## Which of the crystals of three elements has the density of states near the Fermi level we want

Calculations with BEEF-vdW in VASP, made one candidate at a time, are used to find which of 9 crystals of three elements reaches a density of states near the Fermi level of 0.56 states/eV per atom, within 0.01 states/eV per atom. The mean nearest-neighbour distance of every candidate is known from earlier calculations and is listed here.

| candidate | structure | mean nearest-neighbour distance (Å) |
|---|---|---|
| Y2Sc2O | P4/mmm | 2.5299 |
| TaAlCu | Imma | 2.6220 |
| As2SeO2 | I4/mmm | 2.3279 |
| Ti4C3O | R-3m | 2.1216 |
| RuWO4 | Cmmm | 1.9799 |
| Fe2CoGe | F-43m | 2.4798 |
| SrCu2O3 | Cmmm | 2.0514 |
| ZrNiSi2 | Pmn2_1 | 2.4661 |
| CoPtO2 | R-3m | 1.9516 |

Earlier results for crystals of three elements show that those with a larger mean nearest-neighbour distance mostly have a higher density of states near the Fermi level as well, which helps to guide the choice. Beginning with ZrNiSi2, we obtain a density of states near the Fermi level of 0.30 states/eV per atom. The last result is too low. Going to a larger mean nearest-neighbour distance means TaAlCu, with 2.6220 Å, and its result is 0.55 states/eV per atom. This crystal is the one the search set out to find.